### Searching among crystals of two elements for a crystal with a set longitudinal speed of sound

Which of 8 crystals of two elements has a longitudinal speed of sound of 4.8 km/s, within 0.1 km/s? I calculate the longitudinal speed of sound with HSE06 in the unnamed code, one candidate at a time. I list below the known mean nearest-neighbour distance of the candidates, as obtained in earlier calculations.

| candidate | structure | mean nearest-neighbour distance (Å) |
|---|---|---|
| ThBi | CsCl type | 3.40 |
| BaS | rock salt | 3.20 |
| PtSb | NiAs type | 2.76 |
| MgS | zinc blende | 2.45 |
| CdS | zinc blende | 2.55 |
| CeO2 | fluorite | 2.34 |
| NbMo | CsCl type | 2.77 |
| RhSn2 | fluorite | 2.74 |

Earlier results for crystals of two elements show that those with a larger mean nearest-neighbour distance mostly have a smaller value of longitudinal speed of sound. I use this to choose the next candidate.

1. For ThBi, the first candidate, the longitudinal speed of sound comes out as 3.1 km/s.
2. Since this falls short, the next candidate should have a smaller mean nearest-neighbour distance. I choose NbMo, at 2.77 Å, and get 5.8 km/s.
3. The result is above the target. Next is BaS, with a larger mean nearest-neighbour distance of 3.20 Å, which gives 4.3 km/s.

I did not find a suitable crystal. Based on the results and the guiding rule, the target of 4.8 km/s calls for a mean nearest-neighbour distance between 2.77 Å and 3.20 Å, and the candidates not yet computed all lie outside that range. Over three runs, the closest result was for BaS, with 4.3 km/s.